Matching a wanted electron affinity within films with (010) faces

Among 11 films with (010) faces, we look for one with an electron affinity of 4.444 eV, within 0.100 eV. Each candidate is calculated in turn with PBEsol in VASP 6.6.1. Previous calculations supply the following values of band gap:

| candidate | crystal structure | film | band gap (eV) |
|---|---|---|---|
| Ga2InAsP2(010) | Cm | 6.0 Å | 0.377 |
| TiO2(010) | Pnma | 5.6 Å | 3.474 |
| La2S2O(010) | Pnma | 8.1 Å | 2.191 |
| AlGa2AsP2(010) | Imm2 | 5.9 Å | 0.196 |
| Li2TiO3(010) | C2/c | 8.6 Å | 2.151 |
| BaH2(010) | Pnma | 6.2 Å | 2.611 |
| GaIn2Sb3(010) | Imm2 | 20.3 Å | 0.177 |
| Au2S3(010) | Fdd2 | 10.6 Å | 0.327 |
| ZnGeN2(010) | Pna2_1 | 16.0 Å | 1.666 |
| AlInP2(010) | Cm | 8.0 Å | 1.782 |
| Na2LiN3O6(010) | Imm2 | 5.1 Å | 2.336 |

The choice of candidate follows a pattern seen earlier for films with (010) faces. Where the band gap is larger, the electron affinity is mostly smaller.

The calculation for Au2S3(010), the first candidate, gives 4.892 eV. Since the value exceeds the target, Ga2InAsP2(010) follows, with a larger band gap of 0.377 eV. It yields 4.845 eV. The result is above the target. We turn to ZnGeN2(010), whose band gap is larger at 1.666 eV, and obtain 4.378 eV. That settles the search: this crystal is the one wanted.